A search was made for the biaxial strain in the (001) plane that brought the strain normal to the plane of FeCo3 (Pmm2) to 0.9 %, within 0.1 %, using calculations with PBEsol in VASP 6.6.1. No settings other than -1, -0.5, +0.5 and +1 % could be used for the runs.

At +0.5 %, the initial calculation yielded -0.5 %.

The current value was too low, and because a crystal that is stretched in a plane usually gets thinner across it, the search turned to the side this implied. At -0.5 % the result was 0.4 %.

A straight line through the last two results reached the target at about -1.06 %. The nearest available setting was -1 %, which gave 0.9 %.

The value was within the tolerance, so the search concluded after three runs.